This record follows a search through 10 crystals that contain molybdenum for a maximum zone-centre phonon frequency without LO shift of 638.9 cm⁻¹, within 10.0 cm⁻¹. Each candidate is calculated in turn with PBEsol, using the unnamed plane-wave code. The bulk modulus of each candidate is known from earlier calculations and is listed below.

```
candidate          bulk modulus (GPa)
WMo2N3 (C2/m)                  391.57
AlCu2Mo3 (P4/mmm)              211.63
TiMo3N4 (P-6m2)                353.70
Zr2TiMoN4 (P3m1)               270.34
Al5AgWMo (P4/mmm)              154.97
HfVMoC2 (R3m)                  239.52
MoSiGe (P4/nmm)                196.46
TaWMoP3 (P-6)                  236.32
HfTi2MoN4 (P4mm)               299.46
Nb3Mo (Cmcm)                   205.94
```

For crystals that contain molybdenum, earlier results suggest that a higher bulk modulus usually comes with a higher maximum zone-centre phonon frequency without LO shift, and the search follows this.

First we calculate HfTi2MoN4, which gives 622.4 cm⁻¹. Too low. Moving to a higher bulk modulus, the search takes TiMo3N4, at 353.70 GPa, which returns 637.2 cm⁻¹. The search therefore ends with this crystal.